# A target minimum direct gap among crystals that contain selenium

Which of 11 crystals that contain selenium reaches a minimum direct gap of 2.025 eV, within 0.050 eV, is settled by calculation. With PBE in GPAW 26.7.0, the candidates are treated one at a time. All crystal structures were first relaxed with a different method, namely LDA, and then used in these calculations. The following table lists the known mean atomic mass of every candidate.

```json
[
  {"candidate": "ZrHf2TiSe8", "structure": "P-42m", "mean atomic mass (u)": 94.0},
  {"candidate": "MgPbTeSe", "structure": "P3m1", "mean atomic mass (u)": 109.5},
  {"candidate": "In2Se3", "structure": "P6_1", "mean atomic mass (u)": 93.3},
  {"candidate": "ZnPbTeSe", "structure": "P3m1", "mean atomic mass (u)": 119.8},
  {"candidate": "HgPbTeSe", "structure": "P3m1", "mean atomic mass (u)": 153.6},
  {"candidate": "CdSe", "structure": "wurtzite", "mean atomic mass (u)": 95.7},
  {"candidate": "Zn8SeS7", "structure": "P3m1", "mean atomic mass (u)": 51.7},
  {"candidate": "Mg3ZnSe4", "structure": "P3m1", "mean atomic mass (u)": 56.8},
  {"candidate": "Cs2Cd2Sb2SeS5", "structure": "Cm", "mean atomic mass (u)": 81.1},
  {"candidate": "Pb4TeSe3", "structure": "Imm2", "mean atomic mass (u)": 149.2},
  {"candidate": "CdPbTeSe", "structure": "P3m1", "mean atomic mass (u)": 131.5}
]
```

In earlier results for crystals that contain selenium, the crystals whose mean atomic mass is higher mostly have a minimum direct gap that is smaller. This trend guides the choice. Starting with ZnPbTeSe, we find a minimum direct gap of 1.098 eV. This is too low, so the next candidate should have a lower mean atomic mass: Mg3ZnSe4, with a mean atomic mass of 56.8 u. It gives 2.047 eV. This crystal is therefore the one we were looking for.